### Matching a target effective hole mass within a set of crystals of four elements

The task is to find, among 8 crystals of four elements, a crystal with an effective hole mass of 0.273 mₑ within 0.009 mₑ. We calculate one candidate after another with GLLB-SC, using GPAW. The crystal structures come from an earlier relaxation with PBEsol. Earlier calculations supply the band gap for all candidates, and I list them here.

```
candidate    structure  band gap (eV)
B6SbAsP4          C222           1.16
Mg4ZnCdAs4          Pm           1.21
Cd2HgSeS2        I-4m2           1.18
Al2InBN4         P-42m           3.40
ZnCdSeS            R3m           2.27
Be2Cd4Te5Se       Pmm2           1.86
Cs2Ge2I3Br3         Cm           0.92
BeCdSeS            R3m           3.39
```

To choose the next candidate, I rely on earlier results for crystals of four elements: those with a larger band gap mostly have a larger effective hole mass. We start with Al2InBN4, whose effective hole mass comes out at 0.569 mₑ. Since the last value is too high, the next candidate is Mg4ZnCdAs4, with a smaller band gap of 1.21 eV. We obtain 0.398 mₑ. This is above the target, so we pick a crystal with a smaller band gap next: Cs2Ge2I3Br3, with a band gap of 0.92 eV. It gives 0.072 mₑ. From a linear estimate based on the last two results, we expect the target near a band gap of 1.10 eV. The nearest remaining candidate is B6SbAsP4, at 1.16 eV, which yields 0.273 mₑ. The result falls within the tolerance, so this is the crystal the search is after.